Target: mean nearest-neighbour distance of GaInSe2 (I222) equal to 2.6756 Å (tolerance 0.0030 Å). Varied: biaxial strain in the (001) plane. Method: r2SCAN, VASP 6.6.1. The permitted settings are 0, +1.2, +2.4 and +3.6 %. No other values can be requested.

Starting value: 2.6699 Å at 0 %. +1.2 % is chosen next. The value so far is too low, and stretching a crystal usually moves its atoms apart. The run with +1.2 % gives 2.6835 Å. Result: no setting within the tolerance. Neighbouring settings 0 % and +1.2 % give values on either side of 2.6756 Å. The nearer one is 0 %, at 2.6699 Å. Interpolating linearly, 2.6756 Å would be reached at about +0.5 %.